### The mean nearest-neighbour distance of crystals of three elements and the search for a match

Among 11 crystals of three elements, we seek one whose mean nearest-neighbour distance is 1.725 Å, within 0.040 Å. Calculations with SevenNet-0+D3(BJ) in SevenNet check the candidates one at a time. We already know the mean atomic mass of all candidates. Here it is.

```
candidate,structure,mean atomic mass (u)
HgCdTe2,Cm,142.1
Si3CO8,Cmmm,18.7
CsPbI3,cubic perovskite,144.2
CuAgI2,P-4m2,106.3
Si5GeN8,Pm,23.2
YAlO3,R3m,32.8
HfPtSe4,P2/m,114.9
WMo3S8,Pmm2,60.7
Cd4TeSe3,P3m1,101.8
KNbO3,cubic perovskite,36.0
CaWS4,I4_1/a,58.7
```

Earlier results give a useful hint, at least for crystals of three elements. The mean atomic masses and mean nearest-neighbour distances mostly move together. So a candidate with a higher mean atomic mass likely has a larger mean nearest-neighbour distance.

We start with KNbO3. The result is 2.185 Å. Too high. Si3CO8 has a lower mean atomic mass, namely 18.7 u, so it comes next. It gives 1.637 Å. A linear estimate points to a mean atomic mass near 21.5 u. The nearest remaining candidate is Si5GeN8, with 23.2 u. Its result is 1.740 Å. That is close enough to 1.725 Å. The search among the crystals ends here.